## A scan over the biaxial strain in the (0001) plane to reach a wanted density for TiPbBi2O6 (R3)

This search asks which biaxial strain in the (0001) plane gives TiPbBi2O6 (R3) a density of 8.417 g/cm³, within 0.007 g/cm³. The calculations are done with MACE-MPA-0+D3(BJ) in MACE. Runs can be done at -1, 0, +1 and +2 %, but not at any setting in between or beyond.

The first run, at 0 %, gives 8.439 g/cm³. The current result is too high. Given that stretching a crystal usually lowers its density, the setting +2 % is the sensible next step, and it yields 8.335 g/cm³. The target lies between the results at 0 % and +2 %, so the next run is at +1 %, between the two. It gives 8.402 g/cm³. The target of 8.417 g/cm³ sits between the results of two neighbouring settings, 0 % and +1 %, but neither result is close enough. +1 % is the nearer of the two, with 8.402 g/cm³. Joining the two results with a straight line gives an estimate of about +0.6 %.